Goal: find the biaxial strain in the (110) plane at which Pd (fcc) has a density of 12.23 g/cm³ (±0.01 g/cm³). All runs used PBEsol in GPAW 26.7.0. Runs are only available at -3, -2, -1 and 0 %.

A first run at 0 % gives 12.13 g/cm³. The value is too low, and since stretching a crystal usually lowers its density, the next run uses -2 %. It gives 12.30 g/cm³.

The last two runs, joined by a straight line, put the target near -1.2 %. The closest available, -1 %, gives 12.23 g/cm³. Close enough to 12.23 g/cm³, so that ends the search after three runs.